Calculations with PBEsol in the unnamed plane-wave code serve to find the share of Si replaced by Ge at which the density of VW2Si6 (C2/m) equals 8.30 g/cm³ within 0.10 g/cm³. Runs could be performed at 0, 33.3, 50, 83.3 and 100 % and at no other settings.

The first run, at 50 %, gives 9.58 g/cm³.

Since the value is too high and one run leaves the direction open, the next run is at 100 %, giving 10.73 g/cm³.

Since the last step went the wrong way, the search turns to 0 %, which gives 8.27 g/cm³.

This falls within the tolerance, which concludes the search.

An interpolation between the runs places exactly 8.30 g/cm³ at about 1.1 %.